At which biaxial strain in the (110) plane does the Fermi velocity of TiRu (CsCl type) reach 6.53 ×10⁵ m/s, within 0.02 ×10⁵ m/s? Calculations with r2SCAN in the unnamed code are used to answer this question. Within this study, a crystal can be computed at -1.6, -0.8, 0, +0.8 and +1.6 % only.

At 0 %, the starting point, the calculation returns 6.70 ×10⁵ m/s.

The result is too high. To learn which way the value moves, a second calculation is made at +0.8 %, which returns 6.62 ×10⁵ m/s.

On a linear estimate from the last two runs, the target lies near +1.70 %. The nearest setting on offer is +1.6 %, with a result of 6.54 ×10⁵ m/s.

This meets the target within the tolerance, and three runs were needed in all.